The question is which of 12 crystals of four elements comes within 0.05 eV/atom of a formation energy of -0.38 eV/atom. Calculations with LDA in SIESTA check one candidate at a time.

The following list shows the mean atomic mass, known for all candidates.

| candidate | mean atomic mass (u) |
|---|---|
| GaIn4Sb3As2 (R3m) | 104.4 |
| TaNb2CN2 (P-6m2) | 67.8 |
| AlGa3As2P2 (Cm) | 56.0 |
| AgMoP2Se6 (C2) | 74.0 |
| LiInAuSn (F-43m) | 109.4 |
| AgAu2PSe4 (I-42m) | 106.1 |
| Al5GaSb4As2 (C2) | 70.1 |
| Al2InB3N6 (P3m1) | 23.8 |
| Cu2ZnSnS4 (Ama2) | 54.9 |
| TaSiSnC (P3m1) | 84.9 |
| Ga4SbAsP2 (Cm) | 67.2 |
| ZrHfTa2W2 (Pmma) | 166.5 |

The choice follows a trend seen in earlier results for crystals of four elements. Those with a higher mean atomic mass mostly have a higher formation energy.

The first calculation treats GaIn4Sb3As2 and yields -0.13 eV/atom. The value is too high. Next comes TaSiSnC, with a lower mean atomic mass of 84.9 u, and it gives 0.54 eV/atom. Contrary to the guide, the result for TaSiSnC drifts from the target. The mean atomic mass is only part of the picture. Since the value is too high, we choose Cu2ZnSnS4, whose mean atomic mass is lower at 54.9 u. Its result is -0.46 eV/atom. From a straight line through the last two points, the target falls at a mean atomic mass of about 57.3 u. We take AlGa3As2P2 (56.0 u), the nearest one left, and get -0.41 eV/atom. This is the crystal sought. The search takes four runs in all.